### Dependence of the minimum direct gap of NaBiS2 (R-3m) on strain along [11-20] under uniaxial stress

For NaBiS2 (R-3m), the strain along [11-20] under uniaxial stress that gives a minimum direct gap of 1.85 eV within 0.01 eV is determined with r2SCAN, using the unnamed code. Runs are restricted to 0, +1, +2 and +3 %.

The search is started at 0 %, where 1.95 eV is obtained. +2 % was chosen next and gave 1.89 eV. It was selected because the first run, made at an extreme setting, gave a value that was too high, which leaves only the settings on one side. From a straight line through the two most recent results, the target is expected near +3.3 %. At +3 %, the closest available setting, 1.85 eV is obtained. The target of 1.85 eV is thereby met within the tolerance. No further runs are needed.